The task is to find, among 9 crystals of space group P4mm, a crystal whose net spin moment per atom is 1.4 μB, allowing a deviation of 0.1 μB. We calculate the candidates one after another with PBE in VASP.

Earlier calculations have already given the density of states near the Fermi level of every candidate. These values are collected in the following table.

| candidate | DOS within 0.2 eV of the Fermi level (states/eV per atom) |
|---|---|
| Ce2AlCo2As | 1.584 |
| MnNi2Pd | 1.135 |
| BaTiAl4Au4 | 0.591 |
| Fe3CoNiPd | 1.121 |
| VInSi2S2 | 0.484 |
| Al2CoNi2Pt | 0.839 |
| Al2CuPtRu2 | 0.589 |
| AlCoRuSn | 0.353 |
| FeCoNiPt | 0.898 |

It helps to know a trend seen in earlier results for crystals of space group P4mm: a higher density of states near the Fermi level usually comes with a larger net spin moment per atom. We rely on this trend when picking candidates. A first calculation is made for BaTiAl4Au4. The result is 0.1 μB. Because this is too low, the next run is for MnNi2Pd, a crystal with a higher density of states near the Fermi level (1.135 states/eV per atom). It yields 1.3 μB. This is the crystal we were looking for, and the search ends here after two runs.